Using PBEsol in VASP, I search for the strain along [0001] under uniaxial stress at which the maximum zone-centre phonon frequency without LO shift of Na4HgP2 (R-3m) equals 331.1 cm⁻¹, within 1.0 cm⁻¹. I can only run the calculation at the following settings: -1.5, -0.75, 0, +0.75 and +1.5 %.

I start with a run at 0 % and obtain 339.0 cm⁻¹.

The value is too high. With only one run I cannot tell in which direction to move, so I try +1.5 % next and obtain 329.1 cm⁻¹.

The runs at 0 % and +1.5 % bracket the target. A run at +0.75 %, in between, gives 334.1 cm⁻¹.

No setting meets the tolerance. The target of 331.1 cm⁻¹ lies between the results for +0.75 % and +1.5 %, which are neighbours, but neither is close enough. The closest is +1.5 %, with 329.1 cm⁻¹. A straight line between the two results reaches the target at about +1.20 %.

Here, in the order in which I made them, are all the runs discussed so far.

```
strain (%)  max. phonon at Γ, no LO shift (cm⁻¹)
0                                          339.0
1.5                                        329.1
0.75                                       334.1
```